# Finding the pressure at which PdSb2 (Pa-3) has the desired shortest interatomic distance

Runs with PBEsol in the unnamed code were used to locate the pressure at which the shortest interatomic distance of PdSb2 (Pa-3) equals 2.664 Å to within 0.004 Å. We can run the calculations at -2, -1, 0, 0.3, 1.5, 3, 5, 7.5 and 10 GPa and at no other setting.

A first calculation at 5 GPa returns 2.637 Å. So far the value is too low. The next setting follows from the fact that pressure usually brings the atoms closer together, which points to 3 GPa. Its result is 2.651 Å. A straight line through the last two runs reaches the target at about 1.14 GPa. The nearest available setting is 1.5 GPa, which gives 2.663 Å. With this result inside the tolerance, the search is complete after three runs.